## The biaxial strain in its plane at which HfSiTe (single layer) reaches a chosen work function

The question is which biaxial strain in its plane gives HfSiTe (single layer) a work function of 4.78 eV, to within 0.01 eV, and it is answered by r2SCAN calculations in VASP. Here the available settings are 0, +0.5, +1 and +2 %, and results exist for no others.

At +2 %, the first run gives a value of 4.83 eV.

We started at one end of the available settings, and the value there is too high. Only the settings on the opposite side can help, so the next run uses +1 % and yields 4.78 eV. Since this lies within the tolerance of the target value, we stop here, having made two runs in total.